### RuO2 (rutile) with the pressure varied to match a required basal-plane phonon-limited resistivity at 300 K

Using PBEsol in the unnamed plane-wave code, we searched for the pressure at which the basal-plane phonon-limited resistivity at 300 K of RuO2 (rutile) equalled 37.76 μΩ cm within 0.10 μΩ cm. Runs could be carried out only at 0, 1.5, 3 and 6 GPa, so the search was restricted to these settings.

The first run, at 0 GPa, gave 39.18 μΩ cm. With the first run at the end of the available range and its result too high, every remaining candidate lay on one side. We took 1.5 GPa next and obtained 38.45 μΩ cm. From the last two runs, a linear estimate put the target at about 2.9 GPa. The nearest setting we could use was 3 GPa. It gave 37.81 μΩ cm. The result was close enough to 37.76 μΩ cm, within the tolerance, and the search stopped here.

Each of the runs above appears in the table below, listed in the order of calculation.

```
pressure (GPa)  basal-plane phonon-limited resistivity at 300 K (μΩ cm)
0                                                                 39.18
1.5                                                               38.45
3                                                                 37.81
```